### Looking for the right volume per atom among crystals of space group Fm-3m

Out of 10 crystals of space group Fm-3m, which one comes to a volume per atom of 11.22 Å³, within 0.20 Å³? We check the candidates one after another with r2SCAN+SOC in the unnamed plane-wave code.

To guide the search, the mean atomic mass of each candidate is listed below:

```
candidate  mean atomic mass (u)
LiPt7                     171.6
Al7Cu                      31.6
AsF3                       33.0
Nb3W                      115.6
BiF3                       66.5
Sr2LiReO6                  46.4
SbF3                       44.7
Sr2ZrSnO6                  48.1
LaF3                       49.0
Cs2YCuBr6                  89.8
```

Past results for crystals of space group Fm-3m point the way, since a higher mean atomic mass in these crystals has mostly come with a larger volume per atom. Our first calculation, for Sr2ZrSnO6, gives 13.80 Å³. That is too high, so the next pick has a lower mean atomic mass: AsF3, at 33.0 u. It gives 9.73 Å³. The last two results, joined by a straight line, reach the target at a mean atomic mass of about 38.5 u. Among the remaining crystals, SbF3 is nearest with 44.7 u, giving 11.13 Å³. That settles it: this crystal is the one we were after.